## Tuning the density of AlGaSbAs (R3m) by biaxial strain in the (0001) plane

Runs with PBEsol in GPAW 26.7.0 determine at which biaxial strain in the (0001) plane the density of AlGaSbAs (R3m) comes to 4.53 g/cm³, within 0.01 g/cm³. No settings other than 0, +0.8, +1.6 and +2.4 % are available for runs.

First run at +1.6 %: 4.58 g/cm³.

The current value is too high. It is known that stretching a crystal usually lowers its density. The next setting is therefore +2.4 %, giving 4.53 g/cm³. This is within the tolerance. The search is complete after two runs.